# Al2Ga2AsP3 (Fmm2): finding the strain along [010] under uniaxial stress for a given mean nearest-neighbour distance

Question: at which strain along [010] under uniaxial stress does the mean nearest-neighbour distance of Al2Ga2AsP3 (Fmm2) reach 2.3928 Å, within 0.0004 Å? Calculations with SevenNet-l3i5 in SevenNet answer it. The set of possible settings is fixed. It consists of -1, 0, +1 and +2 %.

The first run is at 0 %. It gives 2.3874 Å. Because stretching a crystal usually moves its atoms apart and the current value is too low, the next setting to try is +2 %. This yields 2.3926 Å. This lies within the tolerance. The search ends.